Our task is to find the share of Ca replaced by Sr at which Ca3BiN (Pm-3m) has a maximum zone-centre vibration frequency of 378.3 cm⁻¹, within 2.0 cm⁻¹. We shall do this by running PBEsol calculations in VASP 6.6.1. Each calculation has to use one of the settings listed here: 0, 33.3, 66.7, 83.3 and 100 %.

A first run at 83.3 % returns 382.3 cm⁻¹.

The value is too high, but with only one run we do not yet know which direction to take. A second run at 33.3 % gives 408.7 cm⁻¹.

The result moved away from the target, so we turn round and try 100 %, which gives 378.2 cm⁻¹.

The result is close enough to the target value of 378.3 cm⁻¹, so no further runs are needed.

The table below lists every run described above, in the order in which they were carried out.

```
share replaced (%)  max. vibration at Γ (cm⁻¹)
83.3                                     382.3
33.3                                     408.7
100                                      378.2
```